The task is to find, among 9 crystals of the CsCl type, one with a maximum zone-centre phonon frequency without LO shift of 171 cm⁻¹ within 10 cm⁻¹. Candidates are calculated one after another using WC in GPAW 26.7.0.

For every candidate, the mean atomic mass is already known and is given in the following table.

| candidate | mean atomic mass (u) |
|---|---|
| TaPt | 188.01 |
| MgIn | 69.56 |
| LiMg | 15.62 |
| MgAg | 66.09 |
| GaAg | 88.80 |
| MgMn | 39.62 |
| YZn | 77.14 |
| NbPt | 143.99 |
| GaIr | 130.97 |

To guide the choice, we rely on earlier results for crystals of the CsCl type: where the mean atomic mass is higher, the maximum zone-centre phonon frequency without LO shift is mostly lower.

Our first candidate, YZn, gives 148 cm⁻¹.

This is too low, so the next candidate should have a lower mean atomic mass: MgAg, with 66.09 u. It gives 207 cm⁻¹.

A straight line through the last two results puts the target at a mean atomic mass of about 72.83 u. Of the remaining candidates, MgIn comes nearest (69.56 u), and it gives 173 cm⁻¹.

This is the crystal we were looking for, so the search stops here.